The task is to find a pressure for AlGaCu2O4 (P2/m). At that pressure, the lattice parameter b should be 2.91 Å, within 0.01 Å. Calculations with PBE in VASP answer this. The settings at which a calculation may be performed are restricted to 0, 2.5, 5, 7.5 and 10 GPa.

Start at 0 GPa. The result is 2.95 Å. So far the result was too high. It is known that pressure usually shortens the lattice parameters. That pointed to 2.5 GPa as the next setting. The run gave 2.93 Å. The last two runs give a straight line. That line hits the target at roughly 5.0 GPa. So the next run is at 5 GPa. It yields 2.91 Å. The value is close enough to the target. No further runs are needed.